The target was an effective hole mass of 1.49 mₑ, within 0.20 mₑ. The candidates were 12 crystals that contain scandium. I calculated one at a time, with r2SCAN in VASP.

Earlier calculations give the minimum direct gap for each candidate:

```
candidate   structure  minimum direct gap (eV)
YSc2GaN4         Cmmm                      0.9
LaSc4InN6        C2/m                      1.8
Sc2AlInN4        P3m1                      2.1
Sc2Si2O7        Fd-3m                      4.4
LuScTa2O8          Cm                      4.6
Sc4InN5        I4/mmm                      0.6
NaScSn2O6      P4/mmm                      2.8
ScAl2GaSb4         Cm                      1.0
Sc5B2N7           R3m                      2.3
LuSc2AlO6       P-6m2                      4.1
ScAl2Ga3N6      P-4m2                      2.9
Sc7InN8          Cmmm                      0.6
```

I chose by minimum direct gap. In earlier results for crystals that contain scandium, crystals with a larger minimum direct gap mostly have a larger effective hole mass.

The first candidate was ScAl2GaSb4. Its effective hole mass came out at 0.38 mₑ.

The result was below the target. So I went to a larger minimum direct gap and chose Sc2AlInN4 (2.1 eV). That gave 0.63 mₑ.

The value was too low, so the next candidate needed a larger minimum direct gap. NaScSn2O6 has 2.8 eV. Its result was 1.53 mₑ.

This one fits, so I stopped here.